We have 8 crystals of space group Fd-3m. We want one whose band gap is 4.00 eV, give or take 0.10 eV. The band gap comes from r2SCAN+D3(BJ) calculations in VASP, one crystal after another.

Here is the mean nearest-neighbour distance for each candidate, taken from earlier calculations.

\begin{tabular}{lr}
\hline
candidate & mean nearest-neighbour distance (Å) \\
\hline
MoO2 & 2.04 \\
Bi2O3 & 2.12 \\
Si3N4 & 1.80 \\
In2Ge2O7 & 1.94 \\
SnS2 & 2.57 \\
P2O3 & 1.65 \\
Sb2O3 & 1.99 \\
As2O3 & 1.81 \\
\hline
\end{tabular}

Among crystals of space group Fd-3m, earlier results link mean nearest-neighbour distance and band gap: those with a larger mean nearest-neighbour distance mostly have a smaller band gap. This helps us pick. The first candidate is MoO2. Its band gap comes out at 0.00 eV. Below the target. Next candidate: P2O3, with a smaller mean nearest-neighbour distance of 1.65 Å. Result: 4.55 eV. A straight line through the last two results puts the target at a mean nearest-neighbour distance of about 1.70 Å. Of the remaining candidates, Si3N4 comes nearest (1.80 Å). It gives 4.06 eV. The result is within the tolerance of the target. We have found the crystal.